We search 13 crystals of space group Cmmm for an effective electron mass of 0.48 mₑ, allowing 0.01 mₑ either way. One candidate at a time, the effective electron mass is calculated with PBEsol in Quantum ESPRESSO.

From earlier calculations, we already know the band gap of each candidate. The table below lists these values.

```
candidate,band gap (eV)
Si3CO8,2.141
YAlIn2N4,0.477
TlBiCl4,1.511
KAl2TlF8,4.985
K2PtI2Br2,1.019
RbKAl2F8,6.975
Ba2Cl2O,2.951
Ba2CaTi3O9,1.805
Si2SnPbO8,0.959
ScAsO4,0.728
La2YAl3O9,3.199
YScAl2N4,0.682
BeCdF4,3.687
```

When choosing among crystals of space group Cmmm, it helps that a larger band gap has mostly gone with a larger effective electron mass in earlier results for such crystals. We let this guide the search. First up is Ba2CaTi3O9. Its effective electron mass is 0.56 mₑ. We are too high, which points to a crystal with a smaller band gap. With 0.959 eV, Si2SnPbO8 fits, and it gives 0.22 mₑ. A linear estimate from the last two results suggests a band gap of roughly 1.606 eV. TlBiCl4, with 1.511 eV, is the nearest candidate left, and its result is 0.50 mₑ. Joining the last two results with a straight line points to a band gap of about 1.472 eV. Among the remaining crystals, K2PtI2Br2 is closest with 1.019 eV. It yields 0.48 mₑ. This crystal matches the target of 0.48 mₑ, so the search ends after four runs.